At which pressure does the volume per atom of Ni3Si (Cu3Au type) reach 10.309 Å³, within 0.010 Å³? We answer this with PBEsol calculations in SIESTA. The setting can take the values 0, 1.5, 3 and 6 GPa, and runs at intermediate settings are not possible.

Starting from 0 GPa, the calculation returns 10.442 Å³. So far the result is too high. It is known that pressure lowers the volume per atom. This points to 1.5 GPa as the next setting, which yields 10.377 Å³. A linear estimate from the last two runs puts the target near 3.1 GPa. We run at 3 GPa, the closest available setting, and obtain 10.310 Å³. With this, the target is met and the search is complete.

Below, the runs described above are listed in the sequence in which they were made.

| pressure (GPa) | volume per atom (Å³) |
|---|---|
| 0 | 10.442 |
| 1.5 | 10.377 |
| 3 | 10.310 |